Which of these 11 crystals that contain indium reaches a minimum direct gap of 1.233 eV, to within 0.060 eV? Candidates were calculated one by one, revPBE in GPAW. For guidance, the known mean atomic mass of every candidate is listed below.

```
candidate	mean atomic mass (u)
AlInCu2O4 (P-3m1)	42
GaInN2 (R-3m)	53
InCuO2 (R-3m)	53
AlGaInN3 (Imm2)	42
Al2GaInO6 (R3)	33
AlInAsP (R3m)	62
InAlN2 (R-3m)	42
AlGaInP3 (Imm2)	51
InAlN2 (P3m1)	42
InAlSb2 (R3m)	96
GaInO3 (R3c)	47
```

The choice is guided by earlier results for crystals that contain indium, where a higher mean atomic mass mostly came with a smaller minimum direct gap.

The first run, for InAlSb2, gives 0.186 eV. Since the value is too low, a lower mean atomic mass is needed. AlInAsP, with 62 u, gives 1.021 eV. Too low. Moving to a lower mean atomic mass, I ran GaInN2 (mean atomic mass 53 u) and got 0.535 eV. GaInN2 goes the wrong way relative to the trend. Mean atomic mass alone does not decide the outcome. Since the value is too low, a lower mean atomic mass is needed. AlInCu2O4, with 42 u, gives 1.214 eV. This crystal meets the target within the tolerance. Total: four runs.